Selection of a crystal by maximum zone-centre phonon frequency without LO shift from crystals that contain chlorine

Among 10 crystals that contain chlorine, a crystal with a maximum zone-centre phonon frequency without LO shift of 621.5 cm⁻¹, within 5.0 cm⁻¹, was sought by calculating the maximum zone-centre phonon frequency without LO shift of one candidate after another with optB88-vdW in SIESTA 5.4.2. Values of the mean nearest-neighbour distance from earlier calculations are available for all candidates and are given in the table.

| candidate | structure | mean nearest-neighbour distance (Å) |
|---|---|---|
| AgBiCl4 | C2/m | 2.752 |
| CuCl | P4/nmm | 2.430 |
| KHgCl3 | cubic perovskite | 2.884 |
| KPbCl3 | cubic perovskite | 3.070 |
| HfNCl | R-3m | 2.332 |
| Cd2AsCl | R3m | 2.626 |
| ZrSnCl6 | P-31m | 2.544 |
| LiBiCl4 | C2/m | 2.636 |
| ZrGeCl6 | P-31m | 2.522 |
| BaClF | P4/nmm | 2.850 |

For crystals that contain chlorine, earlier calculations indicate that the maximum zone-centre phonon frequency without LO shift is mostly lower where the mean nearest-neighbour distance is larger. The search made use of this. The initial candidate, KPbCl3, has a calculated maximum zone-centre phonon frequency without LO shift of 176.5 cm⁻¹. This is too low, so a crystal with a smaller mean nearest-neighbour distance is taken next: HfNCl, with a mean nearest-neighbour distance of 2.332 Å. It gives 618.5 cm⁻¹. Its result meets the target of 621.5 cm⁻¹ within the tolerance, which identifies it as the crystal sought.